We searched for the biaxial strain in the (100) plane that brings the band gap of KNaMg2As2 (P4mm) to 0.83 eV within 0.01 eV, using PBEsol in GPAW. The calculations are limited to -1.5, 0, +1.5 and +3 %.

First result: 0.97 eV, at 0 %. This exceeds the target, but a single run cannot show the direction. At +1.5 %, the second run yields 0.84 eV. That matches 0.83 eV within tolerance, so the search stops here, after two runs.